Looking through crystals of space group P4/mmm that contain nitrogen for a set value of density of states near the Fermi level

The question: which of 8 crystals of space group P4/mmm that contain nitrogen has a density of states near the Fermi level of 0.31 states/eV per atom, within 0.01 states/eV per atom? We calculate the density of states near the Fermi level with optB88-vdW in VASP 6.6.1, one candidate at a time.

Here is the mean nearest-neighbour distance for each candidate, taken from earlier calculations.

```
candidate,mean nearest-neighbour distance (Å)
Hf3TaN4,2.2341
ZrTiN2,2.2176
TaWN2,2.1950
TaCrN2,2.1330
TaVN2,2.1481
ZrHf3N4,2.2614
TiNbN2,2.1812
Hf3TiN4,2.1957
```

We can use a trend from earlier results. For crystals of space group P4/mmm that contain nitrogen, the density of states near the Fermi level is mostly lower where the mean nearest-neighbour distance is larger. The first candidate, TaWN2, comes out at 0.56 states/eV per atom. Since the result is above the target, we pick ZrHf3N4, with a larger mean nearest-neighbour distance of 2.2614 Å. Result: 0.31 states/eV per atom. This crystal meets the target, and we stop after two runs.